For HgS (zinc blende), the question is which share of Hg replaced by Cd yields a volume per atom of 24.411 Å³ within 0.040 Å³. Calculations with LDA, carried out in Quantum ESPRESSO 7.5, provide the answer. Calculations are available only at the following settings: 0, 25, 50, 75 and 100 %.

At 0 %, the initial run returns 24.646 Å³. Starting from an end setting, the search obtained a value above the target, so only settings on the opposite side remain under consideration. Of these, 25 % is taken next and gives 24.486 Å³. That moved toward the target without reaching it. Continuing in the same direction to 75 % gives 24.145 Å³. Since the results at 25 % and 75 % bracket the target, we try 50 %, which lies between them, and obtain 24.307 Å³. No available setting meets the target of 24.411 Å³ within the tolerance. The results for the neighbouring settings 25 % and 50 % bracket it, but both miss. Of the two, 25 % comes closest, giving 24.486 Å³, and linear interpolation places the target at roughly 35 %.

The runs discussed so far are gathered below, arranged in the sequence in which they were performed.

| share replaced (%) | volume per atom (Å³) |
|---|---|
| 0 | 24.646 |
| 25 | 24.486 |
| 75 | 24.145 |
| 50 | 24.307 |